Calculations with HSE06 in VASP show at which thickness of a hydrogen-capped film with (111) faces the band gap of C (diamond) comes to 3.214 eV, within 0.030 eV. The crystal structures had been relaxed with PBEsol before these calculations. The available settings are 4.1, 8.2, 12.3 and 16.4 Å. No others can be used.

The first run, at 12.3 Å, gives 3.309 eV. This value is too high. With only one run, the direction is open. A second run at 16.4 Å gives 3.226 eV. This matches the target within the tolerance, so the search ends after two runs.